**Search over strain along [100] under uniaxial stress for a target volume per atom of ZrS2 (Pca2_1)**

The volume per atom of ZrS2 (Pca2_1) was to be brought to 19.419 Å³, within 0.008 Å³, by choice of the strain along [100] under uniaxial stress. The runs used PET-OMAD-S in UPET 0.3.1. The set of settings was fixed in advance at -1.5, -0.75, 0, +0.75 and +1.5 %, so runs could be made at these values only.

The search began at 0 %, which gave 19.463 Å³. Because stretching a crystal usually gives it more volume and the value so far was too high, the setting -0.75 % was tried next. It gave 19.421 Å³. This was within the tolerance, and the search ended after two runs.